### Which strain along [111] under uniaxial stress gives the wanted transverse strain for MgO (rock salt)

The transverse strain of MgO (rock salt) should come to −0.204 %, within 0.040 %. I searched for the strain along [111] under uniaxial stress that does this, using PBE in VASP 6.6.1. The calculations can only be done at -3, -1.5, +1.5 and +3 %, so those are the values to pick from.

The starting point was −1.5 %, which gave 0.231 %.

So far the value is too high. Since a crystal that is stretched in one direction usually shrinks across it, the next setting should be +3 %. It gives −0.359 %.

A straight line through the last two runs reaches the target at about +1.8 %. The nearest available setting is +1.5 %. It gave −0.196 %.

This lies within the tolerance of the target. The search took three runs.